For Ta3NbCo8 (R3m), the biaxial strain in the (0001) plane is adjusted until the density of states near the Fermi level comes to 1.450 states/eV per atom, within 0.005 states/eV per atom. The density of states near the Fermi level is calculated with PBE in GPAW. Runs are available only at -1.5, 0, +1.5 and +3 %.

Run one is at 0 % and gives 1.480 states/eV per atom. This is above the target. A second run at -1.5 % is needed to see the trend. It gives 1.447 states/eV per atom. The search finished after two runs. The last result is within the tolerance. Between the runs, interpolation gives about -1.36 % for exactly 1.450 states/eV per atom.